**Searching among crystals that contain cadmium for a crystal with a chosen mean nearest-neighbour distance**

The aim is to find which of 17 crystals that contain cadmium has a mean nearest-neighbour distance of 2.50 Å, within 0.04 Å, calculating one candidate at a time with MACE-MPA-0 in MACE 0.3.16. For all candidates the mean atomic mass is known in advance, as the table shows.

| candidate | mean atomic mass (u) |
|---|---|
| CdSnO2 (I4mm) | 65.8 |
| Be3CdO4 (Amm2) | 25.4 |
| MnCdTe2 (I-42d) | 105.6 |
| Zn2Cd2Se3S (Pm) | 78.1 |
| CdPbSe2 (P3m1) | 119.4 |
| Li2CdGe2Sn (R3m) | 65.0 |
| CdPbTe2O6 (Pm) | 67.1 |
| AlCdNi6C2 (P4/mmm) | 51.6 |
| TiCdNiCu (P4mm) | 70.6 |
| CdAl2O4 (spinel) | 32.9 |
| HgCdTe2 (Cm) | 142.1 |
| ZnCdO2 (Pmmm) | 52.4 |
| ZnBeCdSe3 (P3m1) | 70.6 |
| Zn3CdTe4 (R3m) | 102.4 |
| ZrHfCd2O6 (R3) | 59.1 |
| MgCdSn2Se4 (Cmmm) | 86.3 |
| CdHgS2 (P-4m2) | 94.3 |

Guiding the choice is a rule from earlier results for crystals that contain cadmium: a higher mean atomic mass mostly comes with a larger mean nearest-neighbour distance.

The search begins with ZnBeCdSe3, which gives 2.40 Å. The value lies below the target. A candidate with a higher mean atomic mass is needed. Zn2Cd2Se3S, at 78.1 u, gives 2.49 Å. With this result the crystal that was looked for has been found.